### Finding the biaxial strain in the (001) plane at which SiGeO4 (Cmmm) reaches a chosen minimum optical phonon frequency

Calculations with rigid-ion Morse in LAMMPS are used to find out which biaxial strain in the (001) plane brings the minimum optical phonon frequency of SiGeO4 (Cmmm) to 179.5 cm⁻¹, to within 2.0 cm⁻¹. Calculations can only be carried out at the following settings: -1.5, -0.75, 0, +0.75 and +1.5 %.

A first run is made at 0 %, and it gives 189.0 cm⁻¹. The result lies above the target, but with only one run it is not clear which way to move. A second run at -1.5 % gives 168.8 cm⁻¹. The last two results suggest, using a straight line, that the target lies at about -0.71 %. The run at -0.75 %, the nearest available setting, gives 179.2 cm⁻¹. This meets the target of 179.5 cm⁻¹ within the tolerance, and the search ends.